We ask which of 12 crystals that contain copper has a minimum optical phonon frequency of 108.0 cm⁻¹, within 3.0 cm⁻¹. We compute the minimum optical phonon frequency for one candidate at a time with PET-OMat-S in UPET. Known values of the bulk modulus, from earlier calculations, are listed for each candidate in the table.

```
candidate    structure  bulk modulus (GPa)
MgCu5S6             Cm               75.25
Al2CoCu           Cmme              142.75
CdCuAgSiTe4        I-4               42.50
Mn2Cu2AsP         P4mm               98.41
NbCuRhRu          P4mm              209.36
CoCuAg            Imm2              123.99
Ti4Al4NiCu3         Pm              119.62
Cu5Au2            C2/m              135.36
CdCuS2             R3m               61.95
NiCu5Sn2          Amm2              113.64
CuAg2Sn           Pmm2               80.96
CuAu2Sn3            Cm               74.88
```

In earlier results for crystals that contain copper, a higher bulk modulus usually accompanies a higher minimum optical phonon frequency. Candidates are chosen with this in mind.

1. The search begins with CuAg2Sn. Its minimum optical phonon frequency is 47.9 cm⁻¹.
2. This falls short of the target. The next candidate has a higher bulk modulus. We choose Al2CoCu, with 142.75 GPa, which yields 108.3 cm⁻¹.

The target, 108.0 cm⁻¹, is thus met by this crystal. In total the search took two runs.